We ask at which biaxial strain in the (001) plane the strain normal to the plane of VAlFe2 (Heusler) reaches 0.44 %, within 0.06 %, and answer with r2SCAN calculations in VASP 6.6.1. Runs are available at -1, -0.5, +0.5 and +1 % and at no other setting.

Our first run uses +1 % and returns -0.54 %.

It is known that a crystal that is stretched in a plane usually gets thinner across it. As the present result is too low, the search continues with +0.5 % and finds -0.27 %.

A straight line through the last two runs reaches the target at about -0.81 %. The nearest available setting, -1 %, gives 0.58 %.

Since the results at -1 % and +0.5 % bracket the target, the next run uses -0.5 %, which lies between them, and yields 0.29 %.

The search ends without a suitable setting. The target of 0.44 % lies between the results for -1 % and -0.5 %, which are neighbours, but neither falls within the tolerance. The closest is -1 %, with 0.58 %, and a straight line between the two results reaches the target at about -0.76 %.